# The volume per atom of MgCdNF (P3m1) as a function of biaxial strain in the (0001) plane

At what biaxial strain in the (0001) plane would the volume per atom of MgCdNF (P3m1) reach 15.37 Å³, within 0.04 Å³? Calculations with PBEsol in VASP 6.6.1 were used to find out. Only a fixed set of settings was available for the simulations: -1.5, 0, +1.5 and +3 %.

The first run, at −1.5 %, gave 15.06 Å³. The value so far was too low. Since stretching a crystal usually gives it more volume, the next run used 0 %, which gave 15.29 Å³. The change was in the right direction but too small, so +1.5 % was tried next and gave 15.50 Å³. In the end the target of 15.37 Å³ was bracketed but not met. The results for the neighbouring settings 0 % and +1.5 % both fell outside the tolerance, with 0 % nearer at 15.29 Å³. Joining them with a straight line gave an estimate of about +0.6 % for the point where the target would be reached.